### Finding the biaxial strain in the (0001) plane at which GaIn3Se3S (P3m1) reaches a chosen band gap

For GaIn3Se3S (P3m1), the task is to find the biaxial strain in the (0001) plane at which the band gap comes to 0.72 eV, give or take 0.02 eV. The runs were done with PBE+D3(BJ) in CP2K. Since the calculations can only be done at -2.4, -1.6, -0.8 and 0 %, the question really comes down to which of these settings gets closest.

I started at 0 %, which gives 0.41 eV. Starting at an extreme setting has a useful consequence here: the value was too low, so every remaining candidate lies on the same side. The next run used −1.6 % and returned 0.72 eV. That meets the target: at −1.6 % the value is 0.72 eV, close enough to 0.72 eV. It took two runs in all.